## Finding a suitable effective electron mass among single layers

Among 11 single layers, we search for one whose effective electron mass equals 0.227 mₑ to within 0.020 mₑ. Each candidate is calculated in turn with rev-vdW-DF2 in VASP. Earlier calculations provide the minimum direct gap for all of the candidates, summarised in the table that follows.

| candidate | minimum direct gap (eV) |
|---|---|
| Tl4O3 | 1.3 |
| W4Se7S | 1.6 |
| GeI2 | 2.5 |
| Al2InTlBr8 | 2.4 |
| W2Te3Se | 1.2 |
| GaIn3Se4 | 1.6 |
| AlSe | 2.7 |
| GaInS3 | 2.0 |
| Ge2Sn2TeS3 | 0.9 |
| As3H5O10 | 3.3 |
| BiSb3Te5Se | 0.9 |

Earlier results for single layers show that those with a larger minimum direct gap mostly have a larger effective electron mass. This trend guides the choice among the candidates.

The search starts with W2Te3Se, whose effective electron mass is found to be 0.404 mₑ.

As the value is too high, the next candidate should have a smaller minimum direct gap. For Ge2Sn2TeS3, with 0.9 eV, the calculation gives 0.226 mₑ.

Since this result falls within the tolerance, this is the crystal that was sought, found after two runs.